# Finding the pressure that gives SiGe (zinc blende) a chosen volume per atom

At which pressure does the volume per atom of SiGe (zinc blende) come to 20.50 Å³, within 0.05 Å³? The following runs with LDA in CP2K settle this. Runs are limited to 0, 1, 2, 3 and 4 GPa, and no other setting can be chosen.

The first run, at 0 GPa, gives 20.59 Å³. The current value is too high. Since pressure lowers the volume per atom, the next setting has to lie on the side that corrects this, which is 2 GPa. It gives 20.14 Å³.

The runs at 0 GPa and 2 GPa fall on either side of the target. At 1 GPa, which lies between them, the result is 20.35 Å³. The workflow stops here and reports that no setting reaches the target. The target of 20.50 Å³ lies between the results of the adjacent settings 0 GPa and 1 GPa, and neither is within the tolerance. Of the two, 0 GPa is closer, giving 20.59 Å³. A linear estimate between them suggests about 0.4 GPa.